**Finding the share of Pt replaced by Pd that gives Pt2SiGe (Pmc2_1) a target volume per atom**

At which share of Pt replaced by Pd does the volume per atom of Pt2SiGe (Pmc2_1) come to 15.93 Å³, within 0.02 Å³? Calculations with PBE in the unnamed code answer this. No values are stored for settings other than 0, 25, 50, 75 and 100 %.

The first run, at 50 %, gives 16.00 Å³.

The value is above the target. With only one run, the direction is not yet known, so 75 % is tried next and gives 15.92 Å³.

This meets the target: at 75 % the value is 15.92 Å³, close enough to 15.93 Å³, after two runs in all.